We determine, through calculations with PBE in CP2K 2026.2, the biaxial strain in the (001) plane at which the volume per atom of ZrHf4C5 (I4/mmm) equals 12.405 Å³ within 0.030 Å³. Only the settings -1.5, -0.75, 0, +0.75 and +1.5 % were available for the calculations, and any answer must be drawn from them.

We begin at 0 %, which yields 12.459 Å³. The value so far was too high. Because stretching a crystal usually gives it more volume, the next run used −0.75 %, which gave 12.313 Å³. No setting reached the target. The neighbouring settings −0.75 % and 0 % bracket 12.405 Å³, but neither result falls within the tolerance. The closer of the two is 0 %, at 12.459 Å³, and a straight line between the two results reaches the target at about −0.28 %.